## A target effective hole mass among crystals of three elements

This section searches 12 crystals of three elements for an effective hole mass of 1.78 mₑ within 0.07 mₑ. Each candidate is calculated in turn with r2SCAN in GPAW. Earlier calculations give the minimum direct gap of each candidate, as the following table lists.

| candidate | structure | minimum direct gap (eV) |
|---|---|---|
| Na6ZnS4 | P6_3mc | 2.7 |
| PbTiO3 | cubic perovskite | 1.9 |
| LuNbO4 | P2/c | 4.1 |
| Y12SiO20 | I23 | 3.5 |
| TiGeO4 | Cmmm | 1.7 |
| HfZnO3 | R3c | 4.3 |
| CdZnS2 | P-4m2 | 1.9 |
| NaNbS2 | P6_3/mmc | 1.5 |
| ZnGeAs2 | I-42d | 0.6 |
| Sn4Se3S5 | R3m | 1.0 |
| CaMoO4 | I4_1/a | 3.7 |
| SrMoSe4 | I4_1/a | 0.6 |

Earlier results establish a rule that holds for crystals of three elements: the minimum direct gap and the effective hole mass mostly rise together. This rule steers the search.

For the first candidate, Sn4Se3S5, the calculation yields 0.72 mₑ. Since the result is too low, the next candidate has a larger minimum direct gap. We choose Na6ZnS4 (2.7 eV) and obtain 0.81 mₑ. To bring the result up, we take a crystal with a larger minimum direct gap, namely HfZnO3 at 4.3 eV. Its result is 2.86 mₑ. The last two results, joined by a straight line, point to a minimum direct gap of about 3.5 eV. Among the candidates left, Y12SiO20 with 3.5 eV is nearest, and its result is 1.74 mₑ. The result matches the target within the tolerance, which identifies this crystal as the one sought.